Calculations with r2SCAN in the unnamed code are used to find the shear strain between [100] and [001] at which Ba3ZrTi2O9 (P4/mmm) has a minimum direct gap of 2.229 eV, to within 0.010 eV. The choice is limited to 0, +1.5, +3 and +4.5 %, because runs were possible only at these settings.

Starting at 0 % gives a value of 2.335 eV.
With the first run at the limit of the range and its value too high, only the settings on the far side were left to try. +3 % came next and gave 2.252 eV.
A straight line through the last two runs reaches the target at about +3.8 %. The nearest available setting is +4.5 %, which gives 2.197 eV.
The target of 2.229 eV lies between the results for +3 % and +4.5 %, which are neighbours among the available settings. Neither result is within the tolerance, so the search found no matching setting. The nearest is +3 % at 2.252 eV, and linear interpolation puts the target at about +3.6 %.